Picking out one of the crystals that contain rhodium by its mean nearest-neighbour distance

Out of 10 crystals that contain rhodium, which one has a mean nearest-neighbour distance of 2.935 Å within 0.006 Å? Candidates are calculated one at a time with PET-OMat-S in UPET to answer this.

The table below gives the mean atomic mass of each candidate, which is already available.

| candidate | structure | mean atomic mass (u) |
|---|---|---|
| Al3Rh5 | Cmmm | 74.44 |
| Al6Co2RhRu3 | Cmmm | 57.16 |
| Al4NiCuRhRu | Pm | 54.27 |
| Al3NiRhRu | P4mm | 57.27 |
| LaRhSn | P-62m | 120.18 |
| CuPd2Rh3 | P-62m | 97.52 |
| CuRh2S4 | spinel | 56.80 |
| NiCu2Rh | Pmm2 | 72.17 |
| Rh6SiGe | P4/mmm | 89.77 |
| NiCuRhRu | F-43m | 81.55 |

The choice of candidates is guided by earlier results for crystals that contain rhodium, in which a higher mean atomic mass has mostly gone together with a larger mean nearest-neighbour distance.

The search begins with Al4NiCuRhRu, for which the mean nearest-neighbour distance is 2.544 Å.

As the result lies below the target, the search continues with LaRhSn, where the mean atomic mass is higher at 120.18 u, and obtains 2.934 Å.

That matches the target of 2.935 Å, and the search ends after two runs.